The mean nearest-neighbour distance of ZnO (wurtzite) is to be brought to 1.9625 Å (tolerance 0.0006 Å) by varying the biaxial strain in the (0001) plane. Each run uses PET-OMAD-S in UPET. Only the following settings are open for runs: -1.5, -1, -0.5 and 0 %.

The first calculation, at -0.5 %, yields 1.9670 Å. Value too high at this point. Because stretching a crystal usually moves its atoms apart, the correction points toward -1.5 %. Run at -1.5 %: 1.9611 Å. Target bracketed by -1.5 % and -0.5 %. Run at -1 % gives 1.9640 Å. Search ended without a match. The results for -1.5 % and -1 %, which are neighbouring settings, lie on either side of 1.9625 Å, both outside tolerance. -1.5 % is closest at 1.9611 Å. Interpolated setting for the target: about -1.26 %.